The task is to find the thickness of a film with (11-20) faces at which Ti (hcp) has a mean nearest-neighbour distance of 2.73 Å, within 0.01 Å. The runs use PET-OMAD-S in UPET 0.3.1. Results can be obtained for 5.9, 7.3, 8.8 and 10.3 Å, and for no other settings.

At 7.3 Å, the first run gives 2.75 Å.

One run cannot tell which way lowers the value, so the next is at 8.8 Å. It gives 2.76 Å.

The last step went the wrong way, so the next run is at 5.9 Å, on the other side. It gives 2.73 Å.

Since this lies within the tolerance of the target value, no further runs are needed.